### Finding the biaxial strain in the (010) plane that gives SeS2 (C2) the wanted strain normal to the plane

The question here is at which biaxial strain in the (010) plane the strain normal to the plane of SeS2 (C2) reaches 1.2 %, within 0.2 %. I answer it with calculations using PBE+D3(BJ) in CP2K 2026.2. For reference, the settings that can be run are -2, -1, +1 and +2 %. Values in between cannot be computed directly.

The run at +1 % comes out at −1.2 %.

So far the result is too low. It is known that a crystal that is stretched in a plane usually gets thinner across it. That points to −1 % as the next setting, and it gives 1.2 %. This meets the target of 1.2 % within the tolerance, which ends the search.